## Screening films with (101) faces for a given work function

Using VASP with r2SCAN, we calculate the work function of 14 films with (101) faces one at a time until one comes within 0.06 eV of 3.74 eV. Earlier calculations give the mean nearest-neighbour distance of each candidate, as listed below.

| candidate | crystal structure | film | mean nearest-neighbour distance (Å) |
|---|---|---|---|
| Zr2Ir(101) | I4/mcm | 8.5 Å | 2.664 |
| BaRu2As2(101) | I4/mmm | 7.8 Å | 2.602 |
| TiNiSi4(101) | P4/mmm | 12.6 Å | 2.365 |
| W2B(101) | I4/mcm | 5.4 Å | 2.295 |
| TlNi2S2(101) | I4/mmm | 10.7 Å | 2.341 |
| CuO(101) | P4_2/mmc | 7.6 Å | 1.861 |
| Zr2Rh(101) | I4/mcm | 6.3 Å | 2.655 |
| Al3Ru2(101) | I4/mmm | 6.0 Å | 2.489 |
| BaCu2As2(101) | I4/mmm | 11.8 Å | 2.573 |
| Zr2Fe(101) | I4/mcm | 8.3 Å | 2.527 |
| NiSi(101) | P4/mmm | 10.1 Å | 2.399 |
| BaIr2B2(101) | I4/mmm | 3.7 Å | 2.277 |
| Zr2Ni(101) | I4/mcm | 6.0 Å | 2.595 |
| Hf2Ge(101) | I4/mcm | 8.2 Å | 2.748 |

Earlier work on films with (101) faces suggests a helpful rule for them: where the mean nearest-neighbour distance is larger, the work function is mostly smaller. This guides the choice.

The first candidate is BaRu2As2(101), with a work function of 4.15 eV. Too high, so a larger mean nearest-neighbour distance is called for. The next choice is Hf2Ge(101), at 2.748 Å, and it yields 3.57 eV. The last two results, joined by a straight line, suggest a mean nearest-neighbour distance of about 2.705 Å. The closest remaining match is Zr2Ir(101), with 2.664 Å, giving 3.73 eV. So this crystal is the one sought, found in three runs.